At what biaxial strain in the (11-20) plane does the mean nearest-neighbour distance of Al2PN (P3m1) reach 2.0149 Å, within 0.0020 Å? Calculations with PET-OMAD-S in UPET answer the question. Runs were possible at a fixed set of values, namely -2, -1, 0, +1 and +2 %.

At 0 %, the first calculation yields 2.0258 Å.

The value stands too high at this point. Because stretching a crystal usually moves its atoms apart, the right move is clear. The search goes to -1 %. There it finds 2.0141 Å.

That counts as a match for 2.0149 Å. The search stops after two runs.